Among 11 films that contain aluminium, one with an electron affinity of 3.976 eV, within 0.010 eV, is sought. Each candidate gets a separate PBE calculation in GPAW. Earlier calculations provide these band gaps for the candidates:

| candidate | crystal structure | film | band gap (eV) |
|---|---|---|---|
| AlInSbN(11-20) | R3m | 3.9 Å | 1.44 |
| AlGa2N3(010) | Imm2 | 14.3 Å | 2.01 |
| Al3Ga2Sb5(010) | Cm | 8.8 Å | 0.77 |
| Al2SbAs(11-20) | R3m | 4.2 Å | 1.70 |
| AlAs(11-20) | wurtzite | 16.2 Å | 1.52 |
| Al2InSb2As(11-20) | P3m1 | 8.7 Å | 0.90 |
| AlIn4P5(100) | Imm2 | 8.3 Å | 1.40 |
| LiAlS2(11-20) | R3m | 7.6 Å | 2.59 |
| AlGaInAs3(010) | Imm2 | 10.4 Å | 0.81 |
| Al2GaSbAs2(11-20) | P3m1 | 4.2 Å | 1.67 |
| Al2B3As5(100) | C2 | 8.2 Å | 0.76 |

Earlier results for films that contain aluminium show that a larger band gap mostly goes with a smaller electron affinity. This guides the choice.

The first run, on AlGaInAs3(010), yields 4.157 eV. Too high, so the search moves to a larger band gap and takes AlIn4P5(100) (1.40 eV), which yields 3.960 eV. The value falls short of the target, which points to a smaller band gap. Al2InSb2As(11-20), with 0.90 eV, gives 3.976 eV. This is the crystal the search was looking for.